The target is a strain normal to the plane of -0.4 % for Al2Mo (P4/mmm), with a tolerance of 0.1 %. The setting varied is biaxial strain in the (001) plane, and each point is calculated with PBE in GPAW 26.7.0. The accessible settings are limited to -1.5, -0.75, +0.75 and +1.5 %.

A first calculation at -1.5 % returns 0.8 %. The current value is too high. It is known that a crystal that is stretched in a plane usually gets thinner across it. Accordingly, +0.75 % comes next and yields -0.4 %. That matches the target of -0.4 % within the tolerance, and the search stops here.